### Tuning the volume per atom of ZrRu (CsCl type) by biaxial strain in the (001) plane

The target is a volume per atom of 16.211 Å³ for ZrRu (CsCl type), with a tolerance of 0.070 Å³. The setting varied is biaxial strain in the (001) plane, and each point is calculated with PBEsol in the unnamed plane-wave code. The accessible settings are limited to -3, -1.5, 0, +1.5 and +3 %.

We start at −1.5 % and obtain 16.572 Å³. The current value is too high. It is known that stretching a crystal usually gives it more volume. Accordingly, −3 % comes next and yields 16.259 Å³. With the result this close to 16.211 Å³, within the tolerance, no further runs are needed. The search took two runs.